At what biaxial strain in the (0001) plane does the density of MgZnO2 (R3m) come to 4.351 g/cm³, to within 0.009 g/cm³? I looked for it with PBEsol, run in VASP 6.6.1. The settings available to me are -1.6, -0.8, 0, +0.8 and +1.6 %, and nothing in between.

Starting at 0 %, I got 4.260 g/cm³.

The current value is too low. The relevant fact here is that stretching a crystal usually lowers its density. Following it, the next setting is -0.8 %. That run gives 4.303 g/cm³.

A linear estimate through the last two runs points to about -1.69 %. -1.6 % is the nearest setting available, and it gives 4.347 g/cm³.

That is within the tolerance, so the search stops here.

I have put every run in the table below, in order.

| strain (%) | density (g/cm³) |
|---|---|
| 0 | 4.260 |
| -0.8 | 4.303 |
| -1.6 | 4.347 |